We look for a crystal with a mean nearest-neighbour distance of 2.45 Å within 0.04 Å among 10 crystals that contain germanium. Each candidate gets its own LDA calculation in SIESTA.

The mean atomic mass is known beforehand for every candidate, as the table shows.

```
candidate           mean atomic mass (u)
Ge2Pb5C3 (R3m)                    121.73
Ge2Sn2Te3Se (Pm)                  105.56
IrMoGe2 (P2_1)                    108.36
Si2GeSnO8 (P-4m2)                  31.29
CdAg2GeTe4 (I-42m)                113.90
GePbTeC (R3m)                     104.86
Si8GeC7 (P3m1)                     23.84
ScGeSbTe4 (Cmme)                  107.11
GePbSeC (P3m1)                     92.70
GeSnTeS (R3m)                      87.75
```

Earlier results for crystals that contain germanium show that those with a higher mean atomic mass mostly have a larger mean nearest-neighbour distance. We use this to guide the choice.

First we compute Si2GeSnO8 and find a mean nearest-neighbour distance of 1.64 Å. The result falls short of the target. Next comes GePbSeC, whose mean atomic mass is higher at 92.70 u, and it yields 2.20 Å. Fitting a straight line to the last two results places the target at a mean atomic mass of about 120.12 u. Ge2Pb5C3, at 121.73 u, is the closest of those left, and its result is 2.46 Å. This meets the target 2.45 Å, so this crystal is the one we look for. The search ends after three runs.